Using PET-MAD-S 1.6+D3(BJ) in UPET 0.3.1, we searched for the shear strain between [001] and [110] at which AlP (zinc blende) has a mean nearest-neighbour distance of 2.357 Å, within 0.001 Å. Only 0, +0.75, +1.5 and +2.25 % are available as settings for the runs.

The run at +1.5 % gives 2.353 Å. This is too low. To find the direction, we made a second run at +2.25 %, which gives 2.350 Å.

A straight line through the last two runs reaches the target at about +0.50 %. The nearest available setting is +0.75 %, which gives 2.357 Å. This lies within the tolerance, which ends the search after three runs.